**Screening crystals of space group R3 for a wanted lattice parameter c**

Out of 12 crystals of space group R3, which one has a lattice parameter c of 15.7009 Å, to within 0.2000 Å? I calculated the candidates one by one with rVV10 in VASP.

The table below lists the mean atomic mass of each candidate, which is known in advance.

| candidate | mean atomic mass (u) |
|---|---|
| Cr2SiGeSe6 | 68 |
| TiAlI6 | 105 |
| TiCrI6 | 108 |
| AlGa2N3 | 35 |
| CuAgTcCl6 | 53 |
| Sc2GaInO6 | 37 |
| ScAlGaInO6 | 35 |
| InAgTcCl6 | 59 |
| Sc2AlN3 | 26 |
| Sn3TeSe5 | 98 |
| Zn2SiGeSe6 | 71 |
| Ti3Te5Se | 96 |

For crystals of space group R3, earlier results show that those with a higher mean atomic mass mostly have a larger lattice parameter c. That helps decide which candidate to try next.

1. The first candidate is Zn2SiGeSe6, with a lattice parameter c of 18.9325 Å.
2. The value is above the target. A crystal with a lower mean atomic mass is needed, so I took AlGa2N3 (mean atomic mass of 35 u), and it gives 15.6342 Å.

With this result the crystal counts as a match for 15.7009 Å, and no further candidates need to be checked.